**Finding the pressure that gives FeCoAgPb (F-43m) its target volume per atom**

At which pressure does the volume per atom of FeCoAgPb (F-43m) hit 15.1 Å³, within 0.1 Å³? We find out by running PBE calculations in GPAW 26.7.0. The settings available for runs are 0, 3, 6 and 12 GPa, and only those.

Our first run is at 0 GPa. It comes out at 16.7 Å³.

So far the result is too high. We know that pressure lowers the volume per atom, so that points to 6 GPa as the next setting. It gives 15.8 Å³.

The straight line through the two most recent runs hits the target around 10.7 GPa. At 12 GPa, the nearest available setting, we get 15.1 Å³.

Close enough to the target of 15.1 Å³, so we are done after three runs.